Using PET-OMAD-S in UPET 0.3.1, I searched for the share of Ta replaced by Nb at which TaC (rock salt) has a density of 14.548 g/cm³, within 0.300 g/cm³. Only the settings 0, 25, 50, 75 and 100 % are open to calculation here.

At 100 %, the first run gives 7.897 g/cm³. The first run was at an extreme setting and gave a value that was too low. Only settings on one side of it remain, so I continued with 75 %, which gives 9.577 g/cm³.

Taking the last two runs and joining them by a straight line gives about 1 % for the target. Running 0 %, the closest available, gives 14.643 g/cm³. I accepted this value, since it lies within the tolerance, and made no further runs.

The table below lists all runs described above, in the order in which I made them.

```
share replaced (%)  density (g/cm³)
100                           7.897
75                            9.577
0                            14.643
```